**Looking through films that contain arsenic for the required ionisation energy**

Among 11 films that contain arsenic, I am looking for one with an ionisation energy of 8.20 eV, within 0.05 eV. I calculate the ionisation energy one candidate at a time with HSE06 in VASP. All structures were relaxed beforehand with PBEsol, and I kept them fixed for the calculations reported here.

I start from earlier calculations, which give the band gap for every candidate:

```
candidate,crystal structure,film,band gap (eV)
B2SbAs(11-20),R3m,7.1 Å,1.05
AlGa2BAs4(11-20),P3m1,9.6 Å,1.54
Na2Mg2SbAs(110),Pmma,6.7 Å,1.18
Al4SbAs3(10-10),–,"14 Å, Sb at the surface",1.31
Ga2InAs2P(11-20),P3m1,8.1 Å,1.78
Al3InBi3As(010),Cm,4.4 Å,1.80
AlGaSbAs(11-20),R3m,12.6 Å,1.32
Al5As4P(100),I-4m2,8.0 Å,1.83
BiAsO4(001),I4_1/a,11.6 Å,3.91
AlIn2Sb2As(11-20),P3m1,6.6 Å,0.68
LiMgAs(100),P4/nmm,11.8 Å,0.24
```

To choose the next candidate, I relied on earlier results for films that contain arsenic: in these, a larger band gap mostly comes with a higher ionisation energy. Starting with Al3InBi3As(010), I get 5.12 eV for the ionisation energy. The value is below the target. I therefore chose BiAsO4(001), with its larger band gap of 3.91 eV, and got 8.17 eV. This crystal meets the target of 8.20 eV, and I stopped the search here.